Calculations with Stillinger-Weber in LAMMPS are made one candidate at a time, to find which of 11 crystals of space group R3m that contain tellurium has an elastic constant C13 of 29 GPa, within 1 GPa.

Each candidate's mean nearest-neighbour distance has been calculated before, and the values are listed below.

\begin{tabular}{lr}
\hline
candidate & mean nearest-neighbour distance (Å) \\
\hline
CdHg4Te5 & 2.80 \\
Zn5Te2Se2S & 2.47 \\
Zn5Te3S2 & 2.47 \\
Zn2Hg3Te4Se & 2.67 \\
ZnCd4Te5 & 2.75 \\
Zn2TeSe & 2.51 \\
Hg5TeSe2S2 & 2.60 \\
Zn3Cd2Te3Se2 & 2.57 \\
Zn5Te2Se3 & 2.50 \\
ZnHg7Te5Se3 & 2.68 \\
Zn5Te2SeS2 & 2.45 \\
\hline
\end{tabular}

For crystals of space group R3m that contain tellurium, earlier calculations suggest that the elastic constant C13 is mostly lower when the mean nearest-neighbour distance is larger. The choice of candidates follows that trend.

The first candidate is Zn5Te2Se2S, and its elastic constant C13 comes out as 54 GPa. Above the target, then. Next in line is ZnCd4Te5, chosen for its larger mean nearest-neighbour distance of 2.75 Å, and it gives 29 GPa. That matches the target of 29 GPa, so this crystal is the one sought.